For TaVO4 (Cmmm), the biaxial strain in the (100) plane is adjusted until the mean nearest-neighbour distance comes to 2.001 Å, within 0.001 Å. The mean nearest-neighbour distance is calculated with PET-OMat-S in UPET 0.3.1. Runs are available only at -1, -0.5, 0, +0.5 and +1 %.

Starting at 0 %, the calculation gives 2.003 Å. So far the result is too high. Because stretching a crystal usually moves its atoms apart, the search moved to -1 %. That run gave 1.998 Å. From a straight line through the last two runs, the target lies at about -0.40 %. At -0.5 %, the nearest setting, the result is 2.001 Å. No further runs are needed. The tolerance is met.

The table below lists all runs described above, in the order in which they were made.

```
strain (%)  mean nearest-neighbour distance (Å)
0                                         2.003
-1                                        1.998
-0.5                                      2.001
```